The question was which of 10 crystals of space group P4/mmm came to a density of states near the Fermi level of 0.38 states/eV per atom, within 0.02 states/eV per atom. Candidates were calculated one after the other with LDA+SOC in FLEUR MaX-R8.1. Geometry: relaxed with r2SCAN prior to the calculations recorded here.

Before the runs, the mean atomic mass of all candidates was available, as follows.

\begin{tabular}{lr}
\hline
candidate & mean atomic mass (u) \\
\hline
TiTa2Mo3 & 116.27 \\
ZrNbC2 & 52.04 \\
TiTaC2 & 63.21 \\
TaNbC2 & 74.47 \\
NbAlC2 & 35.98 \\
HfTaC2 & 95.87 \\
Ta2VMo3 & 116.78 \\
TiNbC2 & 41.20 \\
HfNbC2 & 73.85 \\
ZnPbTeS & 108.06 \\
\hline
\end{tabular}

Previous results for crystals of space group P4/mmm had shown that the density of states near the Fermi level was mostly higher where the mean atomic mass was higher. This was used to pick candidates. Started with HfNbC2, which gave 0.31 states/eV per atom. Result too low. Moved to a higher mean atomic mass with TaNbC2 (74.47 u): 0.34 states/eV per atom. Since the value was too low, the next candidate needed a higher mean atomic mass. HfTaC2, at 95.87 u, was run and gave 0.28 states/eV per atom. HfTaC2 went the wrong way, against the rule of thumb. The mean atomic mass evidently did not decide the result alone. Continued. Result too low. Moved to a higher mean atomic mass with ZnPbTeS (108.06 u): 0.38 states/eV per atom. Its result lay within the tolerance, so this was the crystal looked for. The search ended after four runs.